The following question is considered: which of 14 crystals that contain bismuth has a band gap of 1.71 eV, within 0.10 eV? The band gap is obtained with PBE0 in VASP 6.6.1, one candidate after another. Prior to these calculations, the structures had been relaxed with r2SCAN.

The following table gives the mean atomic mass of the candidates, which is available before any calculation is made.

| candidate | structure | mean atomic mass (u) |
|---|---|---|
| CsMgBi | P4/nmm | 122 |
| ScAg2BiS4 | P2/m | 75 |
| KTl2Bi3S6 | C2/m | 106 |
| In3BiP2 | I-4m2 | 103 |
| BiVO4 | I4_1/amd | 54 |
| Ti2Bi2O7 | Fd-3m | 57 |
| NaMgBi | P4/nmm | 85 |
| CdBiS2Br | C2/m | 93 |
| CuBiO2 | Immm | 76 |
| La2Al3BiO9 | P-3m1 | 47 |
| GaBiTeS2 | Imm2 | 94 |
| SrBi2O6 | P-31m | 67 |
| V2AlBiO8 | P-1 | 39 |
| V4AlGaBi2O16 | P1 | 41 |

The selection makes use of the observation, from earlier results for crystals that contain bismuth, that a higher mean atomic mass is mostly accompanied by a smaller band gap.

1. The first candidate is V2AlBiO8, for which a band gap of 3.85 eV is obtained.
2. Since the value exceeds the target, a candidate with a higher mean atomic mass is chosen, namely CuBiO2 (76 u). The calculation yields 2.32 eV.
3. From a straight line through the two most recent results, a mean atomic mass of about 91 u is expected to meet the target. The next candidate is CdBiS2Br, whose mean atomic mass of 93 u comes closest, and the result is 3.23 eV.
4. For CdBiS2Br, the result departs from the target instead of approaching it. The mean atomic mass therefore cannot be the sole guide, and the search goes on. A crystal with a higher mean atomic mass is needed because the last value is too high. The choice falls on CsMgBi (mean atomic mass 122 u), which gives 1.65 eV.

This crystal is therefore the one that was sought, and the search ends.